# Finding the biaxial strain in the (0001) plane that gives MgZn3S4 (P3m1) a desired density

To find out which biaxial strain in the (0001) plane gives MgZn3S4 (P3m1) a density of 3.535 g/cm³, within 0.007 g/cm³, we carry out a series of PET-OMat-S calculations in UPET 0.3.1. Calculations are available only at the following settings: -1.5, -0.75, 0, +0.75 and +1.5 %.

At 0 %, the first run gives 3.461 g/cm³.

The value so far is too low. Since stretching a crystal usually lowers its density, the next setting to try is -1.5 %, which gives 3.534 g/cm³.

That is close enough to the target of 3.535 g/cm³, and the search stops.